Which biaxial strain in the plane normal to [001] gives TiC (rock salt) a pressure of 3.6 GPa, within 0.3 GPa? Runs with r2SCAN in the unnamed plane-wave code settle it. Runs are possible only at the following settings: -1.24, -0.84, -0.68, +0.84 and +4.98 %.

The search starts at +0.84 %, with a result of -3.2 GPa. The value so far is too low. Since stretching a crystal lowers the pressure in it, the next setting is -0.84 %. It gives 3.5 GPa. This meets the target of 3.6 GPa within the tolerance, and the search ends after two runs.